The aim was to find which of 15 crystals that contain lanthanum has a band gap of 3.78 eV to within 0.20 eV. Candidates were calculated one after another with VASP at the PBE level.

Below, the formation energy known from earlier calculations is tabulated for each of the candidates.

```
candidate    structure  formation energy (eV/atom)
Li2LaAl        Heusler                     −0.1892
LaScAl2O6       P2_1/c                     −3.0941
LiLaSnP2          Pmmm                     −0.7579
La2MnSiO6          P-1                     −2.8439
La2Y2N3F3           Pm                     −2.4653
LaTaO4            C2/c                     −3.2623
LaAl3Cu           I4mm                     −0.4865
LaLuO3           P-3m1                     −3.4645
LaYTi2O6        P4/mmm                     −3.0916
LaZn         CsCl type                     −0.3188
Li6La2SeC2S         Cm                     −0.6103
LaBiS3            P3m1                     −1.1961
LaZrNO2           Pmma                     −2.6497
La3LuO6            R-3                     −3.5289
LaGdSO2           P3m1                     −3.1589
```

Candidates were selected with the help of earlier results for crystals that contain lanthanum, which show that a higher formation energy mostly coincides with a smaller band gap.

A value of 0.00 eV was obtained for the first candidate, LaZn. As the value was too low, La3LuO6 was taken next because of its lower formation energy of −3.5289 eV/atom. A value of 3.91 eV was obtained. Since this result lies within the tolerance, the search was concluded with this crystal.